Search over pressure for a chosen lattice parameter c of GaBP2 (P-4m2)

At which pressure does the lattice parameter c of GaBP2 (P-4m2) reach 5.1948 Å, within 0.0100 Å? I answer this with PBE calculations in GPAW 26.7.0. Runs are possible at 0, 5, 10, 15 and 20 GPa, and at no settings outside this list.

My first run is at 0 GPa and gives 5.2236 Å. So far the result has been too high. Pressure usually shortens the lattice parameters, which is why I chose 10 GPa for the next run. The result was 5.1160 Å. Drawing a straight line through the last two points, I expect the target at about 2.7 GPa. The run at 5 GPa, the nearest setting, gives 5.1646 Å. This search found no setting within the tolerance. The target, 5.1948 Å, lies between the results of the neighbours 0 GPa and 5 GPa. I keep 0 GPa as the closest, with 5.2236 Å, and a linear estimate between the two gives about 2.4 GPa.